Which strain along [11-20] under uniaxial stress yields a volume per atom of 14.163 Å³ (within 0.005 Å³) for TiNiSi4 (R-3m)? We answer with LDA calculations in SIESTA. The set of possible settings consists of -1, -0.5, 0, +0.5 and +1 % and nothing in between.

A first run at 0 % returns 14.192 Å³. We know that stretching a crystal usually gives it more volume. With the current value too high, this points to -0.5 %, which yields 14.166 Å³. We accept this result, since it falls within the tolerance around the target 14.163 Å³. The search ends after two runs.